## HgSe (P3_221): reaching a set volume per atom by adjusting pressure

For HgSe (P3_221), I want to know at which pressure the volume per atom equals 25.6 Å³ to within 0.1 Å³. I run VASP 6.6.1 with rev-vdW-DF2 at a series of settings to find out. Runs are possible only at 0, 0.5, 1 and 2 GPa, so the answer has to come from these settings.

I started at 0 GPa, which gives 26.5 Å³.

The value so far was too high. Since pressure lowers the volume per atom, I moved to 1 GPa, on the side this points to, and obtained 25.6 Å³. This result lies within the tolerance, and I ended the search at this point.